We look for the biaxial strain in the (0001) plane that brings the strain normal to the plane of Na3BrCl2 (P-6m2) to −0.700 %, allowing a deviation of 0.100 %. Each run uses PBEsol in VASP. Calculations can only be carried out at the following settings: -3, -1.5, +1.5 and +3 %.

A first run is made at −3 %, and it gives 1.412 %. It is known that a crystal that is stretched in a plane usually gets thinner across it. Since the value so far is too high, this points the search toward +1.5 %, and that setting gives −0.635 %. The search is therefore complete after two runs, with the result within the tolerance.